**Search among crystals that contain niobium for a specified value of the transverse speed of sound**

Calculations with PET-OMat-S in UPET are used to find, among 12 crystals that contain niobium, a crystal whose transverse speed of sound equals 1.4 km/s to within 0.1 km/s. Only one candidate is calculated at a time. The candidates are listed below together with their mean nearest-neighbour distance, taken from earlier calculations.

```
candidate   structure  mean nearest-neighbour distance (Å)
TaNb3As2P2       Pmm2                                2.566
NbNiGe         P6_3mc                                2.491
NbCr2MoN2        P4mm                                2.052
TaNb5C2N4          Cm                                2.115
Ta3Nb           Fm-3m                                2.874
TaNbW2Si5          Cm                                2.578
Ta3Nb5C8         P3m1                                2.275
Nb4V2C3N3        P3m1                                2.156
Ta2NbN3        Pmc2_1                                2.086
Nb2MnGe          Ama2                                2.552
Hf2Nb2AlN5     I4/mmm                                2.145
Ti3Ta2NbC6       C2/m                                2.194
```

In earlier results for crystals that contain niobium, the mean nearest-neighbour distance and the transverse speed of sound mostly change in opposite directions. This relation, limited to crystals that contain niobium, served as a guide in the search.

The search is started with Ti3Ta2NbC6, which gives 4.6 km/s. With the result above the target, Ta3Nb is selected next for its larger mean nearest-neighbour distance of 2.874 Å. This yields 1.4 km/s. This crystal is thus the one sought, and no further candidates were calculated. In total, two runs were made.